Which of these 13 crystals of the CsCl type that contain bromine has a density of 5.44 g/cm³, give or take 0.30 g/cm³? We go through them one by one, computing the density with PBE in VASP.

Each candidate's mean atomic mass is already available, as listed here:

```
candidate  mean atomic mass (u)
BeBr                         44
CoBr                         69
TlBr                        142
SiBr                         54
SbBr                        101
KBr                          60
CdBr                         96
OsBr                        135
GeBr                         76
BaBr                        109
TaBr                        130
ScBr                         62
CsBr                        106
```

We lean on earlier results for crystals of the CsCl type that contain bromine here, which show that those with a higher mean atomic mass mostly also have a higher density.

The first candidate is KBr, with a density of 2.99 g/cm³.

We're below the target, so we pick CdBr, whose mean atomic mass of 96 u is higher. That gives 5.96 g/cm³.

We're above the target, so we pick GeBr, whose mean atomic mass of 76 u is lower. That gives 5.37 g/cm³.

With 5.37 g/cm³, GeBr meets the target of 5.44 g/cm³. The search took three runs.